Searching crystals that contain carbon for a target density

Which of 11 crystals that contain carbon has a density of 4.94 g/cm³, within 0.30 g/cm³? The density is calculated for one candidate at a time. The calculations use PET-OMat-S in UPET.

No calculation is needed for the mean atomic mass. It is known for every candidate, as listed.

| candidate | mean atomic mass (u) |
|---|---|
| Si8Ge3Sn2C3 (P3m1) | 44.8 |
| ErZrC4 (Pmmm) | 51.1 |
| Si3GeC2 (Cm) | 30.2 |
| CdCO3 (R-3c) | 34.5 |
| NaCNO (R3m) | 16.3 |
| Si5Ge2C3 (Imm2) | 32.2 |
| HfC5N8 (I-4) | 25.0 |
| Hf3NbC4 (Pm-3m) | 84.6 |
| WMoC (Pna2_1) | 97.3 |
| ZrSi6C7 (I-4m2) | 24.6 |
| MgZr4AlC2 (P-6m2) | 55.0 |

Among crystals that contain carbon, a higher mean atomic mass mostly goes with a higher density. Earlier results show this. We use it to pick the next candidate.

The first calculation is for Si3GeC2. It gives a density of 3.76 g/cm³.

This lies below the target. A higher mean atomic mass should help. CdCO3 is taken next, with a mean atomic mass of 34.5 u. The result is 4.74 g/cm³.

The value lies within the tolerance. The crystal we wanted has been found.